### Searching films with (100) faces for a target ionisation energy

We search 15 films with (100) faces for an ionisation energy of 7.786 eV, with a tolerance of 0.100 eV, calculating one candidate at a time with PBE in GPAW with local orbitals. Earlier calculations give the band gap of each candidate, as listed in the table below.

```
candidate           crystal structure                     film  band gap (eV)
Li3Be5Ag2As5(100)                   –   9 Å, Ag at the surface          0.538
Al10Ga5Sb6As9(100)                  –  10 Å, Sb at the surface          0.406
Li3AgBrCl3(100)                  I4mm                    5.2 Å          3.175
HfO2(100)                           –   10 Å, O at the surface          4.079
MgSiO3(100)                      C2/m                    5.2 Å          2.607
BaS2(100)                        Cmmm                    4.3 Å          1.732
Al2GaAs3(100)                       –  10 Å, As at the surface          0.867
SrCaSi(100)                      Pnma                    8.1 Å          0.211
ZnSnO3(100)                      C2/m                   10.4 Å          1.545
Ga5Sb4As(100)                    Imm2                    4.3 Å          1.089
ZrSiO4(100)                     I-4m2                    7.5 Å          3.003
GaIn2Sb3(100)                   I-4m2                    4.6 Å          0.821
Ge3Sn(100)                     Pmn2_1          4.2 Å, H-capped          2.560
NaLiC2(100)                      Imm2                    8.1 Å          3.722
LiBeAs(100)                         –   9 Å, Li at the surface          1.461
```

For films with (100) faces, previous calculations suggest that the band gap and the ionisation energy tend to rise together. We choose the next candidate on that basis. The search begins with BaS2(100), for which the result is 3.938 eV. Since the value is too low, we try HfO2(100), whose band gap is larger at 4.079 eV. The result is 7.768 eV. This crystal meets the requirement, so no further candidates need to be checked.